Search for a target minimum direct gap among crystals that contain arsenic

Among 14 crystals that contain arsenic, one with a minimum direct gap of 1.36 eV within 0.08 eV is sought. Candidates are calculated one after another using LAK in VASP. A relaxation with PBEsol preceded these calculations and supplied the crystal structures. For each candidate, the mean atomic mass is available in advance:

```
candidate,mean atomic mass (u)
Cs4NiPdAs4 (C2/m),99.64
SrMn2As2 (P-3m1),69.47
BaMn2As2 (I4/mmm),79.41
Ga2AsCl (Pmn2_1),62.45
PbAs2O6 (P-31m),50.34
Ga2InAsP2 (Imm2),65.19
Ga3AsPN (Cm),54.85
Ga5SbAs2P2 (R3m),68.22
Al2In2AsP3 (P3m1),56.43
Al6SbAs2P3 (C2),43.87
In3As2P (P6_3mc),87.55
Ga2In3Sb4As (Imm2),104.59
Ga3In2As3P2 (Imm2),72.55
Ca6As3P (R-3m),49.62
```

In earlier work on crystals that contain arsenic, crystals with a higher mean atomic mass were mostly found to have a smaller minimum direct gap. The search uses this tendency to select candidates.

In3As2P is taken first and gives 0.89 eV.

Since the result is too low, BaMn2As2 is chosen next for its lower mean atomic mass (79.41 u). Its calculation yields 0.59 eV.

Against the expected trend, BaMn2As2 gives a result further from the target. The mean atomic mass is evidently not the only factor, and the search goes on. As the result falls short of the target, the next candidate has a lower mean atomic mass. This is Ga2AsCl, at 62.45 u, which gives 1.00 eV.

The last two results, taken on a straight line, point to a mean atomic mass of about 47.56 u. The closest remaining crystal, Ca6As3P with 49.62 u, gives 1.37 eV.

This crystal thus meets the target of 1.36 eV within the tolerance and ends the search after four runs.